Among 9 crystals that contain lanthanum, one is sought whose formation energy equals -3.227 eV/atom within 0.080 eV/atom. The candidates are calculated one after the other with PBEsol in VASP. The table below lists the mean nearest-neighbour distance of each candidate, as obtained in earlier calculations.

```
candidate       structure  mean nearest-neighbour distance (Å)
LaAlO3               R-3c                                 2.02
BaLa3As3S           P-6m2                                 2.94
La2ScGaO6          P2_1/c                                 2.08
K2LaAlTe4            C2/m                                 3.06
La4PTe3             Pm-3m                                 3.15
La3Sc2Al2BiO12        P-4                                 2.03
LaTiO3               R-3c                                 2.08
KLaSiCO6           Pmn2_1                                 1.66
LaY3S4              Pm-3m                                 2.78
```

The choice is guided by earlier results for crystals that contain lanthanum: where the mean nearest-neighbour distance is larger, the formation energy is mostly higher as well.

The first candidate is LaY3S4, whose formation energy comes out as -2.130 eV/atom. The result lies above the target. The next choice is therefore La2ScGaO6, whose mean nearest-neighbour distance of 2.08 Å is smaller. Its result is -3.229 eV/atom. This crystal therefore satisfies the condition, and the search ends after two runs.